# Finding the biaxial strain in the (100) plane that gives Si9Ge3N16 (P1) a chosen volume per atom

For Si9Ge3N16 (P1), the volume per atom depends on the biaxial strain in the (100) plane. The search seeks a volume per atom of 10.928 Å³, within 0.010 Å³. The calculations use UPET with PET-OMat-S. Runs can be made at -1.5, -1, -0.5 and 0 % only.

At 0 %, the first result is 11.168 Å³. The result so far was too high. Since stretching a crystal usually gives it more volume, the next run used -1 %. It gave 11.009 Å³. The last two runs define a straight line. It meets the target at about -1.51 %. The next run is at -1.5 %, the nearest setting. The result is 10.931 Å³. This is within the tolerance, and the search ended.

Each run described above is listed below. The rows follow the order of the runs.

| strain (%) | volume per atom (Å³) |
|---|---|
| 0 | 11.168 |
| -1 | 11.009 |
| -1.5 | 10.931 |